Target: a lattice parameter b of 7.96 Å for ZrTiPb2O6 (Pmm2), to within 0.01 Å. Variable: pressure. Calculations: PET-OMat-S, UPET. Calculations are available only at 0, 5, 10 and 15 GPa.

The first run, at 0 GPa, gives 7.99 Å.

It is known that pressure usually shortens the lattice parameters. As the value so far is too high, the search continued with 5 GPa. The result was 7.96 Å. This meets the target within the tolerance. No further runs were made.